We have 9 crystals that contain barium. We want one with a volume per atom of 14.1 Å³, give or take 0.8 Å³. Each candidate is calculated in turn with PET-OMAD-S in UPET.

The candidates and their known mean atomic mass:

| candidate | mean atomic mass (u) |
|---|---|
| BaGe (NiAs type) | 104.98 |
| BaAgAs (P-6m2) | 106.71 |
| BaSrZrSnO6 (F-43m) | 53.09 |
| Ba2ZrNbO6 (P4/mmm) | 55.48 |
| BaMg2P2 (P-3m1) | 49.58 |
| Ba2ZrTiS6 (P-3m1) | 60.61 |
| K2Ba3Sr3 (R3m) | 94.13 |
| Ba2TaBiO6 (I4/m) | 76.06 |
| BaAl2PbO6 (R32) | 49.45 |

Among crystals that contain barium, a higher mean atomic mass mostly goes with a larger volume per atom. Earlier results show this. It guides which candidate to try next. The first candidate is BaAgAs. Its volume per atom comes out as 27.1 Å³. The result is too high. K2Ba3Sr3 has a lower mean atomic mass, namely 94.13 u. It comes out at 59.4 Å³. K2Ba3Sr3 did not behave as the rule of thumb predicts. Its result is further from the target. The mean atomic mass is only part of the picture. We are above the target. We pick a crystal with a lower mean atomic mass. That is BaAl2PbO6, with 49.45 u, and it gives 11.2 Å³. Linear estimate from the last two results: mean atomic mass about 52.14 u. Closest remaining candidate BaSrZrSnO6 (53.09 u) gives 14.0 Å³. This is the crystal we wanted. No further candidates are needed.